## Volume per atom of BN (P-6m2) as a function of biaxial strain in the (0001) plane

The question considered here is at which biaxial strain in the (0001) plane the volume per atom of BN (P-6m2) reaches 9.04 Å³, to within 0.03 Å³. It is answered by calculations with rev-vdW-DF2 in VASP. Only the settings 0, +1, +2 and +3 % are accessible to calculation.

At 0 %, the starting point, the result is 8.84 Å³. The value obtained so far is too low. Since stretching a crystal usually gives it more volume, the next run is made at +1 %, which gives 9.02 Å³. The deviation from the target is within the tolerance, and the search ends here.